To find the biaxial strain in the (0001) plane giving SiGe9 (R3m) a volume per atom of 21.208 Å³ (tolerance 0.060 Å³), a series of PBEsol calculations was carried out in the unnamed code. Calculations are available only at -3.6, -2.4, -1.2 and 0 %.

The initial calculation, at 0 %, returns 22.500 Å³. At this stage the result is too high. It is known that stretching a crystal usually gives it more volume, so the search moved to -2.4 %, which gave 21.642 Å³.

A straight line through the last two runs reaches the target at about -3.6 %. The nearest available setting is -3.6 %, which gives 21.228 Å³. As this is within the tolerance around the target, the search ends.

For reference, the runs are summarised here in the sequence in which they were made.

| strain (%) | volume per atom (Å³) |
|---|---|
| 0 | 22.500 |
| -2.4 | 21.642 |
| -3.6 | 21.228 |